# Finding the strain along [1-100] under uniaxial stress that gives Ta2Nb4C3 (P-3m1) its target density

At which strain along [1-100] under uniaxial stress does the density of Ta2Nb4C3 (P-3m1) come to 9.99 g/cm³, within 0.01 g/cm³? We answer this with SevenNet-l3i5 runs in SevenNet. The only settings we can calculate are -1.5, -0.75, 0, +0.75 and +1.5 %.

The run at 0 % gives 9.96 g/cm³.

The value so far is too low. Since stretching a crystal usually lowers its density, the next run moves to −0.75 %, which gives 9.99 g/cm³.

That lies close enough to 9.99 g/cm³, and the search ends after two runs.